# Selecting from crystals that contain sodium by formation energy

Aim: among 11 crystals that contain sodium, find one with a formation energy of -2.465 eV/atom, within 0.090 eV/atom. Candidates are calculated one by one with PBEsol in VASP.

Known mean nearest-neighbour distance per candidate, taken from previous calculations:

| candidate | structure | mean nearest-neighbour distance (Å) |
|---|---|---|
| NaTi2BiO6 | P4mm | 1.96 |
| Na4TeO5 | P-1 | 2.09 |
| NaVSe2 | R-3m | 2.65 |
| NaLaHf2O6 | P4/mmm | 2.19 |
| Na2CaZnF6 | P4/mmm | 2.19 |
| KNa2Cl3 | Immm | 2.82 |
| KNaMnF4 | I4mm | 2.15 |
| NaHgSb | P4/nmm | 3.04 |
| Na2Ni3SbO8 | R-3m | 2.00 |
| NaGaTe2 | I-42d | 2.74 |
| Na2Nb3TeS6 | P-62m | 2.52 |

Guide for the search: in crystals that contain sodium, earlier results pair a larger mean nearest-neighbour distance mostly with a higher formation energy. Run 1: KNa2Cl3. Result -1.863 eV/atom. Since the value is above the target, NaVSe2 follows, with its smaller mean nearest-neighbour distance of 2.65 Å. It gives -0.840 eV/atom. NaVSe2 does not follow the rule of thumb: its result is further from the target. Other factors besides the mean nearest-neighbour distance play a part. Since the value is above the target, Na4TeO5 follows, with its smaller mean nearest-neighbour distance of 2.09 Å. It gives -1.612 eV/atom. A smaller mean nearest-neighbour distance should lower the result. Candidate NaTi2BiO6 (1.96 Å) gives -2.522 eV/atom. This crystal meets the target within tolerance, found after four runs. End of search.